**Search over biaxial strain in the (010) plane for a chosen density of MnGaFeAs (P2_1)**

At which biaxial strain in the (010) plane does the density of MnGaFeAs (P2_1) come to 8.286 g/cm³, within 0.010 g/cm³? Calculations with PBEsol in the unnamed plane-wave code answer this. At present, the runs are limited to 0, +0.75, +1.5 and +2.25 %.

The first run, at 0 %, gives 8.439 g/cm³. So far the result is too high, and stretching a crystal usually lowers its density. This points to +0.75 % as the next setting. It gives 8.364 g/cm³.

By a linear estimate from the last two runs, the target lies at about +1.53 %. Running at +1.5 %, the nearest available setting, gives 8.288 g/cm³. This is within the tolerance, so the search ends here.